Task: find the biaxial strain in its plane at which the ionisation energy of ZrHf4Se10 (single layer) reaches 5.595 eV, within 0.020 eV. Calculations use PBEsol in GPAW 26.7.0. The run grid is fixed at 0, +1.2, +2.4 and +4.8 %. Points between these settings cannot be run.

Start at 0 %. Result: 5.471 eV. Run one was made at an extreme setting and came out too low. That leaves settings on one side only. +2.4 % is next, with a result of 5.707 eV. A straight line through the last two runs reaches the target at about +1.3 %. The nearest available setting is +1.2 %. It gives 5.594 eV. The result is close enough to 5.595 eV. The search ends here, after three runs.